Setting the volume per atom of SrCu2O2 (I4_1/amd) by adjusting the biaxial strain in the (110) plane

This search targets a volume per atom of 14.40 Å³ (within 0.01 Å³) for SrCu2O2 (I4_1/amd) by varying the biaxial strain in the (110) plane. All runs use PBEsol in VASP. The settings available to me were 0, +0.5, +1 and +1.5 %, and I have no results in between.

A first calculation at 0 % results in 14.36 Å³. At this point my result was too low. It is known that stretching a crystal usually gives it more volume, so the next setting I chose was +1 %, and it yielded 14.45 Å³. From a linear estimate based on the last two runs, I expect the target near +0.44 %. I run the closest available setting, +0.5 %, and obtain 14.40 Å³. This matches the target of 14.40 Å³ within the tolerance, so I stopped the search after three runs.

The following table collects these runs in the order I made them.

| strain (%) | volume per atom (Å³) |
|---|---|
| 0 | 14.36 |
| 1 | 14.45 |
| 0.5 | 14.40 |